## A screen of crystals of three elements for a given band gap

The task is to find a crystal with a band gap of 0.926 eV, within 0.070 eV. There are 9 crystals of three elements to choose from. We calculate them one by one with PBEsol in Quantum ESPRESSO. The crystal structures were relaxed beforehand with PBE.

The mean atomic mass is already known for every candidate. The table lists it.

| candidate | mean atomic mass (u) |
|---|---|
| Ta4NbC5 (R-3m) | 87.68 |
| Ta5NbN6 (Cm) | 90.14 |
| BaMg2Al2 (Cm) | 47.98 |
| Sc2GaN3 (P-3m1) | 33.61 |
| Mg7SiN6 (Ibam) | 20.16 |
| K2ReCl6 (Fm-3m) | 53.01 |
| SnSiO4 (I4_1/a) | 35.13 |
| HfTi3O8 (Pmmm) | 37.51 |
| VPtSi (half-Heusler) | 91.37 |

For crystals of three elements, earlier results link mean atomic mass and band gap. Where the mean atomic mass is higher, the band gap is mostly smaller. This helps us pick candidates.

We begin with VPtSi and obtain 0.000 eV.

This is too low. So we pick a crystal with a lower mean atomic mass: K2ReCl6, with 53.01 u. It gives 0.934 eV.

With this crystal the search is complete.